## Picking one of the films with (110) faces by its maximum atomic spin moment

Question: which of 11 films with (110) faces reaches a maximum atomic spin moment of 3.669 μB, within 0.100 μB? Candidates are taken one by one and calculated with PBEsol in GPAW.

The mean nearest-neighbour distance of each candidate is known from earlier calculations:

```
candidate,crystal structure,film,mean nearest-neighbour distance (Å)
NbFeCoSi(110),F-43m,4.1 Å,2.36
AlFeCo2(110),Heusler,8.0 Å,2.39
CoAg(110),P4/nmm,5.8 Å,2.48
CrN(110),rock salt,4.3 Å,1.99
MnTe(110),rock salt,7.9 Å,2.72
MnAu2(110),I4/mmm,11.8 Å,2.74
Mn2CdSi(110),P4/mmm,5.8 Å,2.51
MnRh2Sn(110),Heusler,8.8 Å,2.62
TiVFe2(110),P4/mmm,6.1 Å,2.41
CoCuSi(110),–,"8 Å, Cu at the surface",2.25
MnRh(110),CsCl type,12.7 Å,2.56
```

To choose among the candidates, we use what earlier results show for films with (110) faces: a larger mean nearest-neighbour distance mostly comes with a larger maximum atomic spin moment.

First calculated: CoAg(110), giving 1.845 μB.

Below the target. Next is MnAu2(110), with a mean nearest-neighbour distance of 2.74 Å, which is larger. The calculation gives 3.879 μB.

Through the last two results a straight line suggests a mean nearest-neighbour distance near 2.71 Å. MnTe(110), at 2.72 Å, is the nearest of the remaining candidates and gives 4.048 μB.

The calculation for MnTe(110) moved away from the target. The mean nearest-neighbour distance does not decide everything, and the search continues from here. Since the value lies above the target, we take MnRh2Sn(110), whose mean nearest-neighbour distance is smaller at 2.62 Å. Its result is 3.802 μB.

A linear estimate through the last two points gives a mean nearest-neighbour distance of about 2.57 Å. The remaining crystal closest to that is MnRh(110), at 2.56 Å. It comes out at 3.621 μB.

That matches the target 3.669 μB within the tolerance, and the search ends after five runs.